### ZrTi2NbSi6Ge2 (C222): setting the density by biaxial strain in the (010) plane

We look for the biaxial strain in the (010) plane that gives ZrTi2NbSi6Ge2 (C222) a density of 5.18 g/cm³, to within 0.01 g/cm³. Each run is a PET-OMat-S calculation in UPET 0.3.1. Each run must use one of the listed settings. These are -1.6, -0.8, 0, +0.8 and +1.6 %.

The search begins at +0.8 %, with a result of 5.25 g/cm³.

Our value is too high. Because stretching a crystal usually lowers its density, the search moves toward +1.6 %. That run gives 5.18 g/cm³.

It meets the tolerance. In total the search took two runs.